We search for the biaxial strain in the (0001) plane that brings the strain normal to the plane of Sb (R-3m) to -1.154 % ± 0.200 %. All runs use PBEsol in VASP 6.6.1. The choice of setting is limited to -2, -1, +1 and +2 %.

At -2 %, the first run gives 2.275 %.

So far the value is too high. We know that a crystal that is stretched in a plane usually gets thinner across it. The search therefore moves to +1 % and obtains -1.065 %. This lies within the tolerance. The search stops here, after two runs.